To see where the minimum direct gap of BaTiO3 (P4mm) comes to 2.582 eV within 0.010 eV, I varied the pressure and calculated each case with SCAN in GPAW. Runs are possible only at 0, 2, 4 and 8 GPa.

I started at 0 GPa and got 2.773 eV. The value from my first run was too high, and that run had used the last setting available in that direction. That left one side only, so I tried 2 GPa and got 2.606 eV. That moved toward the target, though not enough. I continued to 4 GPa and got 2.580 eV. This meets the target of 2.582 eV within the tolerance, and I ended the search after three runs.